### Searching crystals of space group C2/m for a target mean nearest-neighbour distance

The aim is to identify one of 14 crystals of space group C2/m with a mean nearest-neighbour distance of 1.901 Å, accurate to 0.040 Å, and MS2 calculations in VASP are carried out candidate by candidate.

The following table records the mean atomic mass, already known for every candidate.

| candidate | mean atomic mass (u) |
|---|---|
| Ge6TeSe5 | 79.9 |
| Zr2HfSiO8 | 43.1 |
| Ta2ZnO6 | 58.1 |
| Sr2ZrHfO6 | 54.1 |
| Sr2HfSnO6 | 56.8 |
| Cs2PbSe3 | 118.3 |
| ZrSi2GeO8 | 29.0 |
| Sr2HfPbO6 | 65.7 |
| SiGe2SnO8 | 35.0 |
| Sr2HfTiO6 | 49.8 |
| YAlInN3 | 45.5 |
| BaBiO3 | 78.9 |
| CoNi3Si8 | 38.3 |
| YScAlN3 | 33.8 |

The choice of candidates was guided by earlier results for crystals of space group C2/m, in which a higher mean atomic mass is mostly accompanied by a larger mean nearest-neighbour distance.

Beginning with Cs2PbSe3, one obtains a mean nearest-neighbour distance of 2.945 Å. As the result exceeds the target, the search turns to a crystal with a lower mean atomic mass, namely Zr2HfSiO8 (43.1 u), and obtains 1.912 Å. This crystal is therefore the one that was sought, and the search ended there.